### Maximum zone-centre phonon frequency without LO shift of YAl2 (cubic Laves) as a function of biaxial strain in the (001) plane

The target is a maximum zone-centre phonon frequency without LO shift of 390.41 cm⁻¹ for YAl2 (cubic Laves), within 1.00 cm⁻¹. To find the biaxial strain in the (001) plane that gives it, runs with PBE in GPAW 26.7.0 were made. Runs are restricted to -1, -0.5, 0, +0.5 and +1 %, and no intermediate settings can be computed.

Starting at 0 %, the calculation yields 384.32 cm⁻¹. With the value below the target and only one run so far, a second run at -0.5 % is needed. It yields 390.09 cm⁻¹. This lies within the tolerance, and the search ends here.